This search targets a volume per atom of 13.646 Å³ (within 0.010 Å³) for SrSnO3 (Imma), varying the strain along [010] under uniaxial stress. All runs use rigid-ion Morse in LAMMPS 22 Jul 2025. Runs can be performed at 0, +1.2, +2.4 and +3.6 %, but not at any intermediate setting.

Our first run is at 0 % and gives 13.380 Å³.

Because stretching a crystal usually gives it more volume, a value that is too low points toward +1.2 %. That run gives 13.469 Å³.

Fitting a straight line to the last two runs gives about +3.6 %. Running at +3.6 %, the nearest setting, yields 13.652 Å³.

This matches the target of 13.646 Å³ within the tolerance, so the search ends.